Using UPET 0.3.1 with PET-OMat-S, we vary the share of S replaced by Te for HfSnSe2S2 (C2) until its density comes to 4.90 g/cm³, within 0.04 g/cm³. We can run the calculation at 0, 25, 50, 75 and 100 %, but not at any other setting.

We start at 25 % and obtain 4.56 g/cm³. The first value is too low, and one point gives no direction. The run at 50 % returns 4.77 g/cm³. The straight line through the last two results meets the target at roughly 65 %. Running at the nearest setting, 75 %, gives 4.98 g/cm³. Neither 50 % nor 75 % meets the tolerance, although the target of 4.90 g/cm³ lies between their results and the two settings are neighbours. The closest result is 4.98 g/cm³, from 75 %. Drawing a straight line between both results gives about 65 % for the target.